Solution: tuning the mean nearest-neighbour distance of LiZnP (half-Heusler) through the thickness of a film with (110) faces

Problem: at which thickness of a film with (110) faces does the mean nearest-neighbour distance of LiZnP (half-Heusler) reach 2.4492 Å, within 0.0007 Å? I answer this with WC calculations in SIESTA. I can only carry out calculations at 6.1, 10.2, 14.2 and 18.3 Å and at no other setting.

I start at 14.2 Å, which gives 2.4441 Å. The value is below the target. To learn which direction raises it, I run a second point at 10.2 Å and get 2.4346 Å.

Wrong direction. I switch to the other side, at 18.3 Å, and find 2.4491 Å. The result lies within the tolerance, and I end the search.

The following table gathers the runs in sequence, from the first to the last.

```
thickness (Å)  mean nearest-neighbour distance (Å)
14.2                                        2.4441
10.2                                        2.4346
18.3                                        2.4491
```